Determination of the pressure that yields a prescribed mean nearest-neighbour distance in Mo3GeSnC3 (P3m1)

For Mo3GeSnC3 (P3m1), the pressure giving a mean nearest-neighbour distance of 2.0684 Å within 0.0030 Å is searched for, using PBE as implemented in VASP. The settings considered here are restricted to 0, 5, 10 and 20 GPa.

A first calculation at 0 GPa gives 2.0961 Å.

It is known that pressure usually brings the atoms closer together. With the current value too high, the calculation was therefore repeated at 10 GPa, which yielded 2.0682 Å.

The result is therefore sufficiently close to the target of 2.0684 Å, and no further runs were needed.